### Biaxial strain in the (0001) plane required for a target density in TaSi5C6 (P3m1)

The biaxial strain in the (0001) plane that brings the density of TaSi5C6 (P3m1) to 4.70 g/cm³ ± 0.01 g/cm³ is sought, using PBE in GPAW 26.7.0. The available settings are limited to 0, +1, +2 and +3 %. No other values can be run.

Starting at +1 % gives 4.79 g/cm³. The current value is too high, and stretching a crystal usually lowers its density. The search therefore moves to +3 %. The result there is 4.63 g/cm³. A straight line through the last two runs reaches the target near +2.1 %. The nearest available setting, +2 %, gives 4.71 g/cm³. The result lies within the tolerance, and no further runs are needed.